**Tuning the density of VCu3S4 (P-43m) through the strain along [001] under uniaxial stress**

At which strain along [001] under uniaxial stress does the density of VCu3S4 (P-43m) come to 4.02 g/cm³, within 0.01 g/cm³? Calculations with PET-OMAD-S in UPET answer this. The data set covers 0, +1.2, +2.4 and +3.6 % and no intermediate settings.

At +3.6 %, the starting run gives 3.98 g/cm³. So far the result is too low, and stretching a crystal usually lowers its density. This points to +2.4 % as the next setting. It gives 4.02 g/cm³. That result is close enough to 4.02 g/cm³, and the search stops after two runs.